There are 14 crystals of space group P4/mmm to choose from, and the one wanted has a formation energy of −1.71 eV/atom, to within 0.07 eV/atom. Its formation energy is found by calculations with PBEsol in VASP, done for one candidate after another.

The table below lists the known mean atomic mass for each of the candidates.

| candidate | mean atomic mass (u) |
|---|---|
| SrMg2Tl | 85.15 |
| PtGe3TeSe3 | 97.19 |
| Al2PN | 24.74 |
| KLaCd2O4 | 58.35 |
| MgTaPt2 | 148.85 |
| FeCo6Sb | 66.40 |
| RbLaHf2S6 | 77.37 |
| CdRe6GeC2 | 132.63 |
| Al4Ni3Rh | 48.36 |
| Al3Co2Ir | 65.17 |
| NbZn2Ni9 | 62.66 |
| SrLi2TaNbO7 | 40.61 |
| LiGdAg2 | 94.98 |
| Na4SrSe2I2 | 65.70 |

For crystals of space group P4/mmm, previous calculations suggest that a higher mean atomic mass usually goes together with a higher formation energy. The search made use of this trend.

The search starts with SrLi2TaNbO7, which gives −2.84 eV/atom. The result lies below the target, so RbLaHf2S6 is tried next, as its mean atomic mass is higher (77.37 u). It gives −1.65 eV/atom. The result is within the tolerance, which means this crystal is the answer, found after two runs.